Among 11 crystals that contain sulfur, one with a mean nearest-neighbour distance of 2.1473 Å ± 0.0400 Å is sought. Each candidate is calculated in turn, using PBE in CP2K 2026.2. For each candidate the mean atomic mass is known in advance:

```
candidate,structure,mean atomic mass (u)
LiY3Te2S3,P-62m,69.45
SnPbSeS,P4/mmm,109.24
ZrHfSO,P3m1,79.44
InAuTeS,R3m,117.86
Cd2SeSO8,Amm2,38.65
MgPb2Se2S,P-3m1,104.78
Zn2Cd2Te2SeS,Pmm2,90.23
HfTiS2O2,Cmmm,53.75
ZnCd4Te2Se2S,Cm,96.02
LuS,rock salt,103.52
BaS,rock salt,84.70
```

Among crystals that contain sulfur, a higher mean atomic mass mostly goes with a larger mean nearest-neighbour distance, according to earlier results. The search uses this.

Candidate 1, InAuTeS: mean nearest-neighbour distance 2.5819 Å. Above target. Zn2Cd2Te2SeS, whose mean atomic mass is lower at 90.23 u, gives 2.5663 Å. Too high. Next is LiY3Te2S3, with the lower mean atomic mass of 69.45 u, giving 2.5655 Å. A candidate with a lower mean atomic mass should bring the value down. The next one is Cd2SeSO8, whose mean atomic mass is 38.65 u, and it gives 1.7124 Å. The last two results, joined by a straight line, place the target near a mean atomic mass of 54.35 u. HfTiS2O2, with 53.75 u, is closest of those left. Result: 2.1880 Å. No remaining candidate has a mean atomic mass between 38.65 u and 53.75 u, the range implied by the results so far and by the search rule. The search therefore ends without a match. Closest value: 2.1880 Å, for HfTiS2O2.